**Looking through films that contain rubidium for a set ionisation energy**

The task is to find, among 12 films that contain rubidium, one with an ionisation energy of 5.51 eV, give or take 0.10 eV. Each candidate is calculated in turn with PBEsol in Quantum ESPRESSO 7.5.

Each candidate's band gap is already known from past calculations. The table gathers them in one place.

```
candidate,crystal structure,film,band gap (eV)
RbHfAgTe3(010),P2_1/m,8.3 Å,1.2
RbAuTe(001),Pmma,21.6 Å,0.8
Rb2PdC2(11-20),P-3m1,8.0 Å,1.0
Rb3I2Br(110),P4/mmm,6.0 Å,3.4
Rb2Se(111),antifluorite,4.6 Å,1.7
RbKH2(001),–,"11 Å, Rb at the surface",2.5
Rb2SnBr6(111),Fm-3m,18.4 Å,1.3
Rb2CaH4(001),–,"15 Å, H at the surface",3.0
RbNaF2(110),P4/mmm,13.2 Å,4.6
Rb2KI3(001),–,"10 Å, Rb at the surface",4.0
RbBr(110),rock salt,14.5 Å,3.8
RbH(001),rock salt,11.9 Å,2.8
```

Past calculations on films that contain rubidium point to a trend. A larger band gap mostly comes with a higher ionisation energy. This guides the choice of candidates.

First up is RbH(001), with a result of 3.46 eV. The result falls short. We turn to a crystal with a larger band gap: RbNaF2(110), at 4.6 eV. Its result is 5.63 eV. That is too high, so the next candidate should have a smaller band gap. The choice is Rb2KI3(001), whose band gap is 4.0 eV. It gives 5.46 eV. That result is close enough to the target of 5.51 eV. The search ends with this crystal.